We look for the biaxial strain in the (001) plane that brings the minimum direct gap of AlIn7AsP7 (Pm) to 0.98 eV, within 0.01 eV, using r2SCAN calculations in VASP. Only the settings 0, +0.5, +1 and +1.5 % are available for calculation.

The first run, at 0 %, gives 1.07 eV. No setting lies past the first one, and that first run gives a value that is too high. The search therefore turns to the remaining side and tries +1 %, which produces 1.02 eV. A straight line through the last two runs reaches the target at about +1.80 %. The nearest available setting is +1.5 %, and it gives 0.98 eV. The run at +1.5 %, with 0.98 eV, meets the target of 0.98 eV. The search takes three runs.

The table below lists every run described above, in the order we carried them out.

| strain (%) | minimum direct gap (eV) |
|---|---|
| 0 | 1.07 |
| 1 | 1.02 |
| 1.5 | 0.98 |